We want the thickness of a film with (10-10) faces at which Al3NiCu2 (P-3m1) has a density of states near the Fermi level of 0.263 states/eV per atom, give or take 0.010 states/eV per atom. I used revPBE in FLEUR to find it. The geometries come from an earlier relaxation with PBEsol. That is not the method behind the values here. The settings available to me are 3.6, 7.1, 10.7 and 14.3 Å, and nothing in between.

Starting at 7.1 Å, I got 0.363 states/eV per atom. The value is above the target. With a single run the direction is unclear, so I tried 10.7 Å. That gives 0.296 states/eV per atom. The direction was right, the distance too short. The next run, at 14.3 Å, gives 0.264 states/eV per atom. This is close enough to 0.263 states/eV per atom. The search ends after three runs.